### Screening crystals of space group Cmmm by density of states near the Fermi level

Candidates from a set of 8 crystals of space group Cmmm are calculated one at a time with AM05 in SIESTA 5.4.2, until one shows a density of states near the Fermi level of 0.448 states/eV per atom within 0.008 states/eV per atom. The structures come from a prior relaxation with r2SCAN.

Each candidate's mean atomic mass, known in advance, appears in the table below.

| candidate | mean atomic mass (u) |
|---|---|
| ZrGa2 | 77 |
| TiAl6W | 49 |
| ZrHfN | 95 |
| InWO4 | 60 |
| TiTaAl6 | 49 |
| TiAl6Mo | 38 |
| TiNbAl6 | 38 |
| HfTiN | 80 |

Earlier results for crystals of space group Cmmm show that those with a higher mean atomic mass mostly have a higher density of states near the Fermi level, and this trend guides the choice among the candidates.

The search begins with InWO4, which yields 0.212 states/eV per atom.

To bring the value up, we select ZrHfN, whose mean atomic mass of 95 u is higher, and obtain 0.463 states/eV per atom.

The value exceeds the target, and we choose HfTiN, whose mean atomic mass is lower at 80 u. It gives 0.453 states/eV per atom.

This crystal is the one sought, and the search ends.